We search for the strain along [100] under uniaxial stress that brings the transverse strain of ZrHfN2 (P4/mmm) to −0.291 %, allowing 0.060 %, using LAK in VASP. The setting can take the values -2, -1, +1 and +2 %, and runs at intermediate settings are not possible.

The first run, at −1 %, gives 0.287 %. So far the result is too high. It is known that a crystal that is stretched in one direction usually shrinks across it. This points to +1 % as the next setting, which yields −0.285 %. The result is close enough to −0.291 %, and no further runs are needed.